### A search among crystals of space group P4mm for a chosen density

Calculations with PBE in VASP 6.6.1 were made one candidate at a time to find which of 11 crystals of space group P4mm had a density of 7.63 g/cm³, with a tolerance of 0.10 g/cm³. For every candidate, the mean atomic mass had been known beforehand. The values are given below.

| candidate | mean atomic mass (u) |
|---|---|
| BaHgI4 | 140.9 |
| MgZn2TeSe2 | 73.4 |
| ZnBe4Te | 38.2 |
| MgCd2O3 | 49.5 |
| Nb2SnTe3 | 114.6 |
| GeSnTe3 | 114.8 |
| CrCdB3 | 39.4 |
| BePdP3 | 41.7 |
| ScSiS3 | 33.8 |
| Sc3B2N | 28.4 |
| Al4B3Sb | 32.8 |

Among crystals of space group P4mm, a higher mean atomic mass had mostly gone with a higher density in earlier results. The choice of candidates followed this trend. The search began with CrCdB3, which gave 5.63 g/cm³. The value lay below the target. The next candidate therefore had a higher mean atomic mass: Nb2SnTe3, with 114.6 u, which gave 7.66 g/cm³. This crystal matched the target, and the search was complete after two runs.